### Screening crystals that contain nitrogen for a target band gap

Among 13 crystals that contain nitrogen, we searched for one with a band gap of 4.1 eV, within 0.2 eV, calculating one candidate at a time with the unnamed plane-wave code at the r2SCAN+D4 level. The formation energy of each candidate is known from earlier calculations and is listed in the following table.

```
candidate      structure  formation energy (eV/atom)
Al5Ga3As4N4           Cm                     -0.3140
Ga2PN             Pmn2_1                     -0.3776
GaBPN              P-6m2                     -0.1537
H3Se2C4NO            P-1                     -0.0976
Te2H3C4NO            P-1                      0.0014
B3PN2             Cmc2_1                     -0.6364
GaN          zinc blende                     -0.7140
Ga5AsP3N            Imm2                     -0.3978
Si3N4              Fd-3m                     -1.2056
KBeN                Cmce                     -0.6497
HgH4C3Br2N           P-1                     -0.2797
Ga5InN6             P3m1                     -0.5779
CsCN                Amm2                     -0.4188
```

In earlier results for crystals that contain nitrogen, crystals with a higher formation energy mostly had a smaller band gap, which guides the selection here.

1. We began with GaBPN, whose band gap comes out as 0.4 eV.
2. Since the result falls short of the target, we moved to a lower formation energy and calculated GaN (-0.7140 eV/atom), obtaining 2.2 eV.
3. The value lies below the target, and the next candidate, Si3N4, has a lower formation energy of -1.2056 eV/atom. It yields 4.1 eV.

The search therefore ends with this crystal, which is the one that was sought.